### Finding the share of In replaced by Al that gives In8Sb3As2P3 (Pm) a chosen formation energy

I tried to determine the share of In replaced by Al at which In8Sb3As2P3 (Pm) reaches a formation energy of -0.1362 eV/atom, allowing a deviation of 0.0100 eV/atom. All runs were done with PBEsol in VASP. Runs were possible only at 0, 12.5, 62.5, 87.5 and 100 %, so I had to choose from these values.

My first run, at 87.5 %, gave -0.2750 eV/atom.
With the value too low and only one point so far, I needed a second run to see the trend. At 62.5 % I got -0.2231 eV/atom.
Using the last two runs for a linear estimate, I expected the target at roughly 21 %. At 12.5 %, the closest setting I had, the result was -0.1391 eV/atom.
The result is within the tolerance, which ended the search after three runs.